Search among crystals that contain zirconium for a crystal with a prescribed formation energy

We sought which of 10 crystals that contain zirconium has a formation energy of −0.8043 eV/atom, within 0.1000 eV/atom, calculating the formation energy one candidate at a time with MACE-MPA-0 in MACE.

Earlier calculations provide the mean nearest-neighbour distance for every candidate, as summarized below.

```
candidate,structure,mean nearest-neighbour distance (Å)
Zr2Hf2TiO10,R-3m,2.16
Ca2ZrTiO6,Fm-3m,2.14
BaSrZrHfO6,I-4,2.23
Zr6HfTaSi8,Pm,2.57
BaSrZrTiO6,P4/nmm,2.17
ZrHfO4,P-4m2,2.07
ScZrAl,P3m1,2.87
ZrGeO4,C2/m,1.86
Sr2ZrSnO6,Fm-3m,2.24
La3Zr3In2C2,P-4m2,2.58
```

For crystals that contain zirconium, earlier results indicate that the formation energy is mostly higher where the mean nearest-neighbour distance is larger. We use this to guide the choice.

Calculated first, ZrGeO4 has a formation energy of −2.5933 eV/atom. Since the result falls short of the target, we moved to a larger mean nearest-neighbour distance and calculated Sr2ZrSnO6 (2.24 Å), obtaining −2.8696 eV/atom. The value for Sr2ZrSnO6 departs further from the target, against the expected trend, so the mean nearest-neighbour distance is evidently not the only factor. Since the result falls short of the target, we moved to a larger mean nearest-neighbour distance and calculated La3Zr3In2C2 (2.58 Å), obtaining −0.3219 eV/atom. A linear estimate from the last two results places the target near a mean nearest-neighbour distance of 2.52 Å. The closest remaining candidate is Zr6HfTaSi8, with 2.57 Å. It gives −0.8687 eV/atom. With this result, the search has found the crystal it was looking for, after four runs.